In this exercise, the pressure is varied until the minimum direct gap of SrSiO3 (cubic perovskite) lies within 0.050 eV of 7.930 eV. The minimum direct gap is calculated with DD-r2SCANH in VASP. The crystal structures were relaxed beforehand with r2SCAN, a different method from the one used for these values. Runs can only be set up at the following settings: 0, 5, 10 and 15 GPa.

We start at 0 GPa and obtain 6.943 eV. Since the starting setting was an extreme one and its result came out too low, the search can only move in one direction. Trying 5 GPa gives 7.309 eV. A straight line through the last two runs reaches the target at about 13.5 GPa. The nearest available setting is 15 GPa, which gives 7.941 eV. This result lies within the tolerance, and the search ends here.